We are looking for a crystal among 9 films with (100) faces that contain sulfur with an electron affinity of 5.638 eV, give or take 0.080 eV. Each candidate is calculated in turn with LDA in CP2K. The crystal structures had been relaxed with r2SCAN before these calculations. From previous calculations, we already know the band gap of every candidate. They are listed below.

```
candidate       crystal structure    film  band gap (eV)
InAgS2(100)                Pna2_1  10.5 Å          0.802
Zn5SeS4(100)                 Imm2   7.7 Å          2.243
Cd5Se4S(100)                 Immm   3.9 Å          1.443
CdAg2SiS4(100)              I-42m   8.3 Å          0.252
LaCuSO(100)                P4/nmm   3.9 Å          1.288
CsCSN(100)                   Pnma  12.3 Å          3.908
Zn5TeS4(100)                I-4m2   7.8 Å          1.381
Zn2CdSeS2(100)              I-4m2   9.9 Å          1.569
ZnCd2Se2S(100)              I-4m2  10.5 Å          1.258
```

Among films with (100) faces that contain sulfur, a larger band gap has mostly gone together with a smaller electron affinity in earlier results, which helps guide the choice here.

The first candidate, InAgS2(100), gives 5.117 eV. That is too low, so we pick a crystal with a smaller band gap next: CdAg2SiS4(100), whose band gap is 0.252 eV. It gives 5.622 eV. This crystal meets the target of 5.638 eV within the tolerance, and the search ends.